**Tuning the in-plane stress of Zr2Hf2C3N (R-3m) by biaxial strain in the (0001) plane**

Goal: find the biaxial strain in the (0001) plane that brings the in-plane stress of Zr2Hf2C3N (R-3m) to 2.434 GPa within 0.600 GPa, using r2SCAN calculations in VASP. For this check, calculations are possible at -1, -0.5, +0.5 and +1 % only, and I cannot add intermediate settings.

At -0.5 % the result is -2.943 GPa. Status: the value is too low. From physics, more stretching needs more tensile stress. I therefore ran +0.5 % next, which returned 2.696 GPa. That meets the target within tolerance. I ended the search after two runs. For exactly 2.434 GPa, interpolation between the runs gives roughly +0.454 %.